Calculations with PBEsol in VASP serve to determine the strain along [100] under uniaxial stress at which SrHfO3 (Imma) reaches a static permittivity of 32.18, within 0.20. The accessible settings are limited to -1, -0.5, 0, +0.5 and +1 %, and no intermediate values can be run.

Starting at +1 %, the result is 34.79. With the first run at the end of the available range and its result too high, all remaining candidates lie on one side. +0.5 % is tried next and gives 33.37. From a linear estimate through the last two runs, the target lies near +0.08 %. The run at 0 %, the closest available, gives 32.18. That result lies within the tolerance, so the search stops here after three runs.